Pressure as a means to set the volume per atom of CaF2 (fluorite)

r2SCAN calculations with VASP locate the pressure giving CaF2 (fluorite) a volume per atom of 12.887 Å³ (tolerance 0.050 Å³). Calculations are available only at 0, 2, 4 and 8 GPa.

The first run, at 0 GPa, gives 13.443 Å³. The current value is too high, and pressure lowers the volume per atom. The search therefore moves to 4 GPa, with 12.921 Å³. This satisfies the tolerance, and the search is complete after two runs.